In this part I wanted to find out at which strain along [010] under uniaxial stress the band gap of NaGe2N3 (Cmc2_1) reaches 2.365 eV, within 0.006 eV. To answer this I ran calculations with PBE in the unnamed plane-wave code. The settings available to me were -2.25, -1.5, -0.75 and 0 %, and no others.

At 0 %, where I began, the value came out as 2.284 eV. Since I had started at one end of the range and the result was too low, I could only move in one direction. I chose -0.75 % next, and it gave 2.319 eV. The straight line through the two most recent points meets the target at about -1.74 %, so I chose -1.5 % as the nearest possible setting. This gave 2.350 eV. That step was in the right direction, though not large enough, so I kept going to -2.25 %. There I got 2.378 eV. I found no setting that works. The neighbouring settings -2.25 % and -1.5 % give results on either side of 2.365 eV, yet both are outside the tolerance. Of the two, -2.25 % comes closest with 2.378 eV, and a linear estimate puts the target at about -1.90 %.